Finding the share of Ga replaced by Al that gives GaN (zinc blende) a set volume per atom

For GaN (zinc blende), the share of Ga replaced by Al that gives a volume per atom of 11.535 Å³, within 0.060 Å³, is sought with PBE calculations in CP2K. Runs can be made at 0, 25, 50, 75 and 100 % and at no other settings.

Run one: 0 %, with 11.904 Å³. The first run used the extreme setting and gave a value that is too high, so only settings on one side remain. The next is 50 %, which gives 11.257 Å³. The last two runs, joined by a straight line, point to about 29 %. 25 % is the closest available and gives 11.576 Å³. That is close enough to 11.535 Å³, within tolerance, so no further run is made.